At what share of As replaced by P does the density of InAs (zinc blende) reach 4.94 g/cm³, within 0.04 g/cm³? Calculations with MACE-MPA-0 in MACE 0.3.16 answer this. Calculations can be done for 0, 25, 50, 75 and 100 % and for no other setting.

Start at 25 %. This gives 5.14 g/cm³. The value is too high. One run cannot tell the direction. We try 50 % next and get 4.96 g/cm³. That is within the tolerance, so no further run is needed. Total: two runs.